We determine the biaxial strain in its plane for which the electron affinity of BiSbTe2S (single layer) comes to 4.29 eV, within 0.02 eV, by a sequence of calculations with PBE in VASP. At settings other than -1, -0.5, 0, +0.5 and +1 %, no runs could be done.

The calculation at 0 % serves as a starting point and gives 4.44 eV. This value is too high. Since a single run does not indicate in which direction to proceed, a second run is made at +0.5 %. It gives 4.52 eV. A straight line fitted through the two latest points meets the target near -0.94 %. The closest setting available, -1 %, yields 4.28 eV. With this value the tolerance is met, and the search is complete.